# Picking a crystal by its minimum direct gap among crystals that contain sulfur

The task: find, among 13 crystals that contain sulfur, a crystal whose minimum direct gap is 2.490 eV within 0.080 eV. We run r2SCAN in VASP, one candidate at a time. We used structures already relaxed with PBE and did not relax them again. Listed below is the known mean atomic mass for each of the candidates.

```
candidate          mean atomic mass (u)
Y4Sb2S3 (P-43m)                   77.26
TiPbSO2 (Amm2)                    63.83
PbS (P6_3mc)                     119.63
Pb2SeS (P4/mmm)                  131.36
MgPbS2 (R3m)                      73.91
CuSbSO (R3m)                      58.34
ZnCd5SeS5 (P3m1)                  72.23
NaLaHf2S6 (Amm2)                  71.12
MgZn6CdS8 (P-42m)                 49.09
Ge2Bi2Te4S (Cm)                  122.85
GePbTeS (Pmmn)                   109.87
SnPb5Se2S4 (C2/m)                120.07
K3NaLi4S4 (P-43m)                 24.69
```

The choice follows a trend seen for crystals that contain sulfur. Earlier results show that a higher mean atomic mass mostly comes with a smaller minimum direct gap.

For Pb2SeS, the first candidate, the minimum direct gap is 0.625 eV.

Below the target, so a lower mean atomic mass is next: CuSbSO with 58.34 u. Result: 1.580 eV.

The result falls short, so we pick K3NaLi4S4, whose mean atomic mass is lower at 24.69 u. We get 3.215 eV.

Fit a straight line to the last two results and the target falls at a mean atomic mass of roughly 39.61 u. We take MgZn6CdS8, with 49.09 u, and get 2.484 eV.

With 2.484 eV, MgZn6CdS8 is within range of 2.490 eV. That took four runs.